The target is a lattice parameter c of 6.8104 Å for TiNb3O8 (Immm), within 0.0060 Å. We calculate with r2SCAN in VASP 6.6.1 to locate the pressure that gives it. Runs are available at 0, 4, 8 and 16 GPa and at no other setting.

We start at 0 GPa and obtain 6.8773 Å. With the value too high, the study turns to the side that the physics favours, because pressure usually shortens the lattice parameters. It runs 4 GPa and obtains 6.8424 Å. The linear estimate from the last two runs points to about 7.7 GPa, so we run at 8 GPa, the closest available setting. It yields 6.8095 Å. This is within the tolerance, so the search ends.